### Locating the pressure at which Rh5B4 (P6_3/mmc) attains a prescribed volume per atom

This section follows a search for the pressure that gives Rh5B4 (P6_3/mmc) a volume per atom of 10.486 Å³, within 0.010 Å³, the volume per atom being calculated with PBEsol in GPAW. It should be kept in mind that the available settings are restricted to 0, 2, 4 and 6 GPa, and no calculation can be performed between or beyond them.

The first run, at 0 GPa, gives 10.678 Å³. It is known that pressure lowers the volume per atom. With the current value too high, this fixes the side on which the search must continue, and the run with 2 GPa returned 10.602 Å³. Moving on in the same direction, as the last step did not go far enough, we reach 6 GPa, where the calculation gives 10.459 Å³. Since the target falls between the values found at 2 GPa and 6 GPa, we try 4 GPa, which lies between them, and obtain 10.529 Å³. The search therefore stops here. The target value 10.486 Å³ lies between the results for the adjacent settings 4 GPa and 6 GPa, but both miss it by more than the tolerance allows. The better of the two is 6 GPa, with 10.459 Å³, while a straight line through both results meets the target at approximately 5.2 GPa.